This memo describes a search among 12 crystals that contain selenium for one with a minimum direct gap of 0.25 eV, within 0.05 eV. Candidates are calculated one by one with rev-vdW-DF2 in Quantum ESPRESSO.

For each candidate, the volume per atom is already known from previous calculations and is listed below.

<table>
<tr><th>candidate</th><th>structure</th><th>volume per atom (Å³)</th></tr>
<tr><td>WMoTe3Se</td><td>P-3m1</td><td>24.32</td></tr>
<tr><td>BeSe</td><td>NiAs type</td><td>14.82</td></tr>
<tr><td>W2TeSe2S</td><td>P3m1</td><td>21.05</td></tr>
<tr><td>W3MoTeSe7</td><td>P3m1</td><td>21.20</td></tr>
<tr><td>Ge4Te2SeS</td><td>P2_1/m</td><td>24.62</td></tr>
<tr><td>Ge2Bi2Se5</td><td>P-3m1</td><td>26.08</td></tr>
<tr><td>W2SeS3</td><td>Pm</td><td>18.68</td></tr>
<tr><td>Sc3SbTe4Se2</td><td>Pm</td><td>28.30</td></tr>
<tr><td>Sn2Pb2Se3S</td><td>Pm</td><td>27.91</td></tr>
<tr><td>W2Te3Se</td><td>P-6m2</td><td>24.39</td></tr>
<tr><td>SnPb3Te2Se2</td><td>Pm</td><td>31.94</td></tr>
<tr><td>MoSe2</td><td>P6_3/mmc</td><td>20.48</td></tr>
</table>

The selection relies on a trend seen in earlier results for crystals that contain selenium: those with a larger volume per atom mostly have a smaller minimum direct gap.

The search begins with Sc3SbTe4Se2. Its minimum direct gap is calculated as 0.56 eV.

With the result too high, a candidate with a larger volume per atom is selected, namely SnPb3Te2Se2 at 31.94 Å³. It yields 0.27 eV.

The crystal sought has thus been found after two runs.